Among 11 crystals of space group P4mm, one with a formation energy of -0.26 eV/atom (tolerance 0.02 eV/atom) is sought. The formation energy is calculated candidate by candidate using PBEsol in VASP. The table below gives the known mean atomic mass of every candidate.

```
candidate    mean atomic mass (u)
Cr2Cu2AsP                   56.16
Al2CuIr                     77.43
ZnFeNiPb                    96.78
CaSc2Sn2                    73.48
EuIn2Ge2                   105.37
TiVCr2C2                    37.80
Al2CoRu                     53.49
Fe2Co2NiPt                  80.55
Co2AgPd2Si5                 57.90
Ca2In3As3                   81.17
TiCoCuPt                    91.36
```

Among crystals of space group P4mm, a higher mean atomic mass has mostly gone with a higher formation energy in earlier results. The search uses this to pick the next candidate.

The first calculation, for Ca2In3As3, gives a formation energy of -0.46 eV/atom.

As the result is too low, the search moves to a higher mean atomic mass, choosing ZnFeNiPb (96.78 u). This gives 0.28 eV/atom.

The value is above the target. The next candidate has a lower mean atomic mass: TiCoCuPt, at 91.36 u, which gives -0.28 eV/atom.

That matches the target of -0.26 eV/atom, and the search stops after three runs.